## A target volume per atom among crystals of three elements

The goal is to find, among 10 crystals of three elements, one with a volume per atom of 14.26 Å³ to within 0.80 Å³. We compute the volume per atom candidate by candidate, using r2SCAN in VASP 6.6.1. Here is the mean atomic mass of each candidate, which is already known:

| candidate | mean atomic mass (u) |
|---|---|
| HfVN2 (R-3m) | 64.36 |
| InAgBi2 (P-6m2) | 160.16 |
| Al2AsP (F-43m) | 39.96 |
| Sn6SeS5 (P2/m) | 79.29 |
| SiSn3O8 (Cmmm) | 42.68 |
| BaSr3S6 (Imm2) | 59.26 |
| Ti3AlN (Pm-3m) | 36.92 |
| SrTiTe3 (P6_3/mmc) | 103.66 |
| CoAuSn2 (P3m1) | 123.33 |
| La5Sn3I (P6_3/mcm) | 130.84 |

So for crystals of three elements, earlier results say the mean atomic mass and the volume per atom mostly rise together. A higher mean atomic mass tends to mean a larger volume per atom, and we pick on that basis. First up is Sn6SeS5, at 24.98 Å³. The result exceeds the target, and the search turns to a lower mean atomic mass. The choice is Ti3AlN, at 36.92 u, which yields 13.95 Å³. This is the crystal that meets 14.26 Å³, and we stop.